To find a crystal among 14 crystals that contain zinc with a maximum zone-centre phonon frequency without LO shift of 208.21 cm⁻¹ to within 10.00 cm⁻¹, sequential PET-OMAD-S calculations were carried out in UPET. Values of the mean nearest-neighbour distance from earlier calculations were available for all candidates and are given below.

| candidate | mean nearest-neighbour distance (Å) |
|---|---|
| NaZn3 (Cu3Au type) | 2.87 |
| HgZnTe2 (R3m) | 2.68 |
| ZnHgS2 (P6_3mc) | 2.37 |
| ZnO (wurtzite) | 1.97 |
| Zn6Se5S (Cm) | 2.39 |
| MgZnCd2 (Heusler) | 2.91 |
| Zn3Cd2TeS4 (R3m) | 2.40 |
| ZnPbTe2 (P-4m2) | 2.77 |
| Sr2Zn5Pt5 (Amm2) | 2.64 |
| Zn6HgTe7 (R3m) | 2.64 |
| Ti2ZnCuSi4 (P-4m2) | 2.52 |
| Li6ZnS4 (P6_3mc) | 2.36 |
| Zn2Cd2TeS3 (P3m1) | 2.44 |
| ZnPbAsP (I2_12_12_1) | 2.45 |

Earlier results for crystals that contain zinc showed that those with a larger mean nearest-neighbour distance mostly had a lower maximum zone-centre phonon frequency without LO shift. This trend guided the choice of candidates. We began with Li6ZnS4, which gave 456.90 cm⁻¹. This result was too high, so a crystal with a larger mean nearest-neighbour distance was taken next: MgZnCd2, with 2.91 Å, gave 205.42 cm⁻¹. This crystal was accordingly the one sought, and no further candidates were examined after two runs.